The question is at which biaxial strain in the (100) plane the density of Nb3AsP2 (C2) reaches 7.026 g/cm³, within 0.010 g/cm³, and PET-OMAD-S calculations in UPET are used to find it. The calculations can only be done at 0, +0.8, +1.6 and +2.4 %, not at values in between.

The first run, at 0 %, gives 7.137 g/cm³. Because stretching a crystal usually lowers its density, a result that is too high points toward +0.8 %. Running that setting gives 7.064 g/cm³. Continuing in the same direction to +1.6 %, since the previous step did not go far enough, gives 6.993 g/cm³. The search ends without a match. Between +0.8 % and +1.6 %, two adjacent settings, the result passes through 7.026 g/cm³, but neither falls within the tolerance. The nearer of the two is +1.6 %, giving 6.993 g/cm³, and a linear estimate places the target near +1.23 %.